## Finding the right biaxial strain in the (001) plane for a chosen in-plane stress in LuYTa2O8 (C2)

The goal is an in-plane stress of -2.957 GPa for LuYTa2O8 (C2), give or take 0.500 GPa. The question is what biaxial strain in the (001) plane gets there. We use PBE calculations in VASP 6.6.1 to find out. Runs were possible at a fixed set of settings only. These were -2.4, -1.2, +1.2 and +2.4 %.

The search begins at +2.4 %, with a result of 4.377 GPa. The search tries +1.2 % next and gets 2.483 GPa. The reason for this choice is simple. The value was too high, and more stretching needs more tensile stress. A linear estimate from the last two results points to about -2.2 %. We run the closest setting, -2.4 %, and get -6.114 GPa. Fitting a straight line to the last two runs gives about -1.1 %. So the next run is at -1.2 %. It gives -2.884 GPa. That meets the target of -2.957 GPa, so the search is over.